The aim is to find, among 15 crystals of three elements, one with a Debye temperature of 296 K (tolerance 20 K). Each candidate is calculated in turn with r2SCAN+D4 in the unnamed code.

Mean atomic mass is available for all candidates beforehand:

```
candidate  structure  mean atomic mass (u)
CsSe2O6        Fd-3m                    43
AlGaS3           R3c                    39
GaAlAs2          R3m                    62
NaInS2          R-3m                    50
Ag3SI             R3                    97
CsS2O6          R-3m                    33
CaMg2Bi2       P-3m1                   101
CuAg3Br4       P-43m                    88
MgHg3S4         P3m1                    94
CaMg2As2       P-3m1                    48
GaAlSb2          R3m                    85
GaAlP2        Pmn2_1                    40
Ga4AsP3         Amm2                    56
CaMg2N2        P-3m1                    23
K3SI              R3                    55
```

Among crystals of three elements, a higher mean atomic mass has mostly gone with a lower Debye temperature in earlier results, so the search uses that.

The first run, for GaAlP2, gives 497 K.

That is above target. Next is GaAlAs2, with a higher mean atomic mass of 62 u. Result: 375 K.

From a straight-line estimate the target should lie at a mean atomic mass of about 76 u. Next is GaAlSb2 (85 u), giving 283 K.

That is close enough to 296 K to be within the tolerance, so this crystal is the one sought.